Task: find the pressure at which the Fermi velocity of BaPbNCl (Pmm2) reaches 5.0 ×10⁵ m/s, within 0.1 ×10⁵ m/s. We answer this with PBEsol calculations in CP2K. Pick the setting from this list: 0, 1.5, 3, 4.5 and 6 GPa. Other values cannot be run.

The search starts at 3 GPa, with a result of 4.7 ×10⁵ m/s.

The result is below the target. To find the direction, we run at 0 GPa. This gives 4.1 ×10⁵ m/s.

A linear estimate from the last two runs gives about 4.5 GPa. The nearest setting available is 4.5 GPa. There we get 5.0 ×10⁵ m/s.

The result at 4.5 GPa is 5.0 ×10⁵ m/s. This is close enough to 5.0 ×10⁵ m/s, so we stop here.